Let's search 9 crystals that contain tellurium for one whose mean nearest-neighbour distance comes to 2.95 Å, within 0.02 Å, calculating one candidate at a time with LDA in SIESTA 5.4.2.

What we have to start with is the mean atomic mass of each one:

| candidate | mean atomic mass (u) |
|---|---|
| Sb8Te9 (R-3m) | 124.85 |
| Ga2Te2Se (R-3m) | 94.72 |
| HfTeSe (P-3m1) | 128.35 |
| GeBi2Sb2Te7 (P-3m1) | 135.61 |
| BiSbTe3 (C2/m) | 142.71 |
| MgScTe2I (I-4m2) | 90.27 |
| GaInTeSe (R3m) | 97.78 |
| Sn2Te3Se (P3m1) | 116.53 |
| AlTe (R-3m) | 77.29 |

Going by earlier results for crystals that contain tellurium, those whose mean atomic mass is higher mostly have a mean nearest-neighbour distance that is larger. That steers the next pick.

1. Our first calculation is for HfTeSe, which comes to 2.71 Å.
2. Below the target. Next is BiSbTe3, whose mean atomic mass is higher at 142.71 u, giving 2.94 Å.

That matches 2.95 Å, so the search ends here after two runs.